Among 12 crystals of space group P-3m1, one with a Young's modulus of 104 GPa, within 20 GPa, was sought. Each candidate was calculated in turn with PBEsol in VASP 6.6.1. For each candidate the mean nearest-neighbour distance was known from earlier calculations, as listed in the following table.

| candidate | mean nearest-neighbour distance (Å) |
|---|---|
| CdPb2S3 | 2.84 |
| HfTi2N3 | 2.14 |
| NiPd | 2.50 |
| Al3NiRu2 | 2.52 |
| KTiS2 | 2.62 |
| ZrNb2MoN4 | 2.20 |
| Sc3Au2Rh | 2.80 |
| BaMg2Bi2 | 3.07 |
| Sr2CaTe3 | 3.24 |
| Ca3Sb2 | 3.15 |
| Al3Fe2Ni | 2.45 |
| LaScAl2O6 | 1.93 |

The choice was guided by earlier results for crystals of space group P-3m1, in which a larger mean nearest-neighbour distance mostly went with a lower Young's modulus. The calculation for Al3NiRu2, taken first, gave 300 GPa. Too high, so the search moved to a larger mean nearest-neighbour distance, choosing BaMg2Bi2 at 3.07 Å. It gave 56 GPa. A straight line through the last two results put the target at a mean nearest-neighbour distance of about 2.96 Å. Of the candidates left, CdPb2S3 came nearest, at 2.84 Å, and gave 70 GPa. This was too low, so a crystal with a smaller mean nearest-neighbour distance came next: Sc3Au2Rh, whose mean nearest-neighbour distance was 2.80 Å. It gave 100 GPa. Its result matched 104 GPa within the tolerance, which made it the crystal looked for.